## Which of the crystals that contain lead reaches a given minimum direct gap

The question here is which of 15 crystals that contain lead reaches a minimum direct gap of 3.434 eV, within 0.100 eV. Candidates are calculated one after the other with HSEsol, using VASP. The crystal structures had been relaxed with PBEsol before these calculations were made.

Below, the candidates are listed with their mean atomic mass, which did not need to be calculated for the search.

```
candidate                  mean atomic mass (u)
HfPbO3 (cubic perovskite)                 86.74
HfTi2Pb3O9 (Pmm2)                         69.32
ZrPb4O6 (R-3c)                            92.37
HgPb3S4 (R-3m)                           118.80
Zr2TiPb3O9 (Pm)                           66.39
CdPbSeS (P3m1)                           107.66
SiGeSnPbO8 (P2)                           46.22
KLaHfPbO6 (F-43m)                         65.97
HfTiPb2O6 (I4mm)                          73.68
ZrCu2PbSe4 (Pm)                           92.67
Ca3PbO (Pm-3m)                            68.69
TiSnPb2O6 (Amm2)                          67.70
PbZrO3 (Amm2)                             69.28
CaZr2PbO6 (Amm2)                          52.57
ZrTi2Pb3O9 (P4mm)                         63.50
```

Within crystals that contain lead, previous results show an opposite trend between the two properties: as the mean atomic mass increases, the minimum direct gap mostly decreases. The next candidate is chosen with this in mind.

The search begins with HfTi2Pb3O9, which gives 3.562 eV. The last result is too high, so a crystal with a higher mean atomic mass is next: HfTiPb2O6, whose mean atomic mass is 73.68 u. It gives 3.692 eV. Contrary to the rule of thumb, HfTiPb2O6 moved the result away from the target. The mean atomic mass alone does not decide the outcome, and the search goes on. To bring the result down, the search picks a crystal with a higher mean atomic mass: HfPbO3 (86.74 u). It gives 3.439 eV. The search stops here, since this crystal is the one that was looked for.